**Matching a required change in volume per atom among indium-doped crystals**

Among 14 indium-doped crystals, which one reaches a change in volume per atom of 3.91 % within 0.10 %? PBEsol calculations in Quantum ESPRESSO 7.5 test one candidate at a time. The table gives the distance to the site's neighbours of the candidates, known from earlier calculations.

| candidate | crystal structure | defect | mean distance to neighbours (Å) |
|---|---|---|---|
| CrO2 | P4_2/mnm | In-doped, cell of 24 atoms | 2.0885 |
| MgCuO2 | P2_1/m | In-doped, cell of 32 atoms | 2.1228 |
| ScAlO3 | R3c | In-doped, cell of 40 atoms | 2.1222 |
| Mn2ZnS4 | spinel | In-doped, cell of 28 atoms | 2.4361 |
| SiGeSn2 | R3m | In-doped, cell of 28 atoms | 2.5956 |
| MgGePb2N4 | I-4 | In-doped, cell of 32 atoms | 2.1527 |
| AlGa5P6 | P3m1 | In-doped, cell of 36 atoms | 2.5080 |
| MgZn7O8 | P3m1 | In-doped, cell of 48 atoms | 2.0916 |
| Y2Si2O7 | P2_1/m | In-doped, cell of 44 atoms | 2.0170 |
| LaZn | CsCl type | In-doped, cell of 32 atoms | 3.2972 |
| MgZnO2 | Pmn2_1 | In-doped, cell of 32 atoms | 2.0964 |
| Mg2Ge | antifluorite | In-doped, cell of 24 atoms | 2.8195 |
| WMoN2 | P3m1 | In-doped, cell of 32 atoms | 2.2665 |
| HfSi2SnO8 | I-4m2 | In-doped, cell of 36 atoms | 1.9580 |

Earlier results for indium-doped crystals show that those with a larger distance to the site's neighbours mostly have a smaller change in volume per atom. This guides the choice among the candidates.

The calculation for In-doped Mg2Ge comes first and yields 2.47 %. Too low, so the search moves to a smaller distance to the site's neighbours. The choice is In-doped AlGa5P6, with 2.5080 Å, which gives 1.31 %. This goes against the rule of thumb: the value for In-doped AlGa5P6 lies further from the target. Other factors besides the distance to the site's neighbours play a part. To raise the result, a crystal with a smaller distance to the site's neighbours is taken: In-doped HfSi2SnO8 (1.9580 Å). Its result is 3.90 %. This is the crystal that was looked for, and the search stops here.